The target is an effective electron mass of 0.40 mₑ, with a tolerance of 0.02 mₑ, among 12 crystals that contain iodine. Each candidate is calculated separately with LDA in GPAW. The table lists the minimum direct gap for each candidate, as obtained in earlier calculations.

| candidate | minimum direct gap (eV) |
|---|---|
| Hg4ICl7 (Pm) | 0.61 |
| Cs2ICl (R-3m) | 3.84 |
| CsKHI (P4mm) | 2.78 |
| Sr4ICl7 (Pm) | 4.06 |
| Li4IN (R-3m) | 2.08 |
| InI (Cmcm) | 0.81 |
| In2IBr (Cm) | 0.62 |
| Be2AsI (P3m1) | 1.96 |
| InTl2I3 (Cmmm) | 1.08 |
| Ba2PI (R-3m) | 0.97 |
| ZrPI (P3m1) | 1.58 |
| CsPbI3 (cubic perovskite) | 0.93 |

Earlier results for crystals that contain iodine show that those with a larger minimum direct gap mostly have a larger effective electron mass. That guides the choice of the next candidate.

I started with Hg4ICl7 and got an effective electron mass of 0.27 mₑ.

That is too low, so the next pick has a larger minimum direct gap: ZrPI, with 1.58 eV. It gives 0.62 mₑ.

A straight line through the last two results puts the target at a minimum direct gap of about 0.97 eV. Of the remaining candidates, Ba2PI comes closest with 0.97 eV, and it gives 0.40 mₑ.

This is close enough to 0.40 mₑ, and the search ends here after three runs.